The question was what pressure brings the mean nearest-neighbour distance of Ga3InO6 (Cm) to 1.8866 Å, give or take 0.0010 Å. I searched for the answer with PBE in Quantum ESPRESSO. Of all the settings, only 0, 2.5, 5 and 7.5 GPa are open to me for runs.

My first run, at 0 GPa, gave 1.9081 Å. The value so far was too high. Since pressure usually brings the atoms closer together, I knew which side to go to, and the next run at 2.5 GPa gave 1.9007 Å. The last two runs, joined by a straight line, point to about 7.3 GPa. I went with 7.5 GPa, the closest I could do, which gave 1.8871 Å. That falls within the tolerance, so I did not need further runs. It took three runs in all.

Below are all the runs I just described, in the order I made them.

```
pressure (GPa),mean nearest-neighbour distance (Å)
0,1.9081
2.5,1.9007
7.5,1.8871
```